## Finding the biaxial strain in the (0001) plane at which VGe2SbTe5 (P3m1) reaches a target strain normal to the plane

Target: a strain normal to the plane of 0.70 % ± 0.10 % for VGe2SbTe5 (P3m1). Runs with rev-vdW-DF2 in VASP 6.6.1 vary the biaxial strain in the (0001) plane until the target is met. Runs are possible only at -1.6, -0.8, +0.8 and +1.6 %.

The first run, at +1.6 %, gives -1.42 %. With the value too low, the search turns to +0.8 %, because a crystal that is stretched in a plane usually gets thinner across it. The run gives -0.74 %. The last two runs, joined by a straight line, point to about -0.89 %. The next run, at -0.8 %, the nearest available setting, gives 0.68 %. This meets the target of 0.70 % within the tolerance, and the search stops.